## Biaxial strain in the (001) plane as a route to a target minimum direct gap in YSc3Al2N6 (C2)

The biaxial strain in the (001) plane is varied until the minimum direct gap of YSc3Al2N6 (C2) comes to 1.767 eV, within 0.007 eV. The runs use r2SCAN in the unnamed code. The available settings are -2, -1, 0, +1 and +2 %, and no others can be run.

The first setting is +2 %, and it gives 1.810 eV. The result of the first run, taken at an end of the available settings, is too high. This leaves the settings on one side only. With 0 %, the calculation gives 1.782 eV.

By a linear estimate from the last two runs, the target lies at about -1.1 %. The next run uses the nearest setting, -1 %, and gives 1.747 eV. No available setting meets the target. The neighbouring settings -1 % and 0 % give results on either side of 1.767 eV, but both miss the tolerance. Closest is 0 %, at 1.782 eV. Linear interpolation puts the target at about -0.4 %.